The aim of this numerical experiment is to find, among 14 crystals that contain arsenic, one whose formation energy is −1.65 eV/atom within 0.08 eV/atom. The formation energy is calculated with PBE+U in VASP, one candidate at a time.

Earlier calculations provide the volume per atom for every candidate, and these values are collected in the table below.

| candidate | structure | volume per atom (Å³) |
|---|---|---|
| Eu2Ag8As | Amm2 | 22.5 |
| GdPd6As4 | P-6m2 | 17.4 |
| MnOs2As4O14 | P-1 | 13.3 |
| Fe2AsO5 | C2/c | 12.5 |
| EuScCu12As7 | P-6 | 15.9 |
| FeSnAs2O8 | C2/m | 13.3 |
| Gd3AsO7 | C222_1 | 13.3 |
| GdPd4As6 | C2/c | 20.0 |
| VFe2As3O12 | Cmm2 | 10.2 |
| Eu2CdAs2 | Cmc2_1 | 28.7 |
| KEuCr4As4 | P4/mmm | 21.6 |
| LiMn2AsO6 | Cmm2 | 11.1 |
| Nd4EuCo10As10 | I4/mmm | 16.9 |
| Ca2NiAs2O8 | C2/m | 14.5 |

Since earlier results for crystals that contain arsenic show a higher formation energy mostly accompanying a larger volume per atom, this relation serves as a guide in the search. The first candidate is GdPd4As6, for which the formation energy comes out as −0.48 eV/atom. Since the result lies above the target, we turn to a crystal with a smaller volume per atom, namely MnOs2As4O14 at 13.3 Å³. It gives −1.49 eV/atom. From the last two results on a straight line, the target lies at about 12.2 Å³ in volume per atom. The run on Fe2AsO5 (12.5 Å³) gives −1.69 eV/atom. This crystal thus meets the target within the tolerance, which concludes the search after three runs.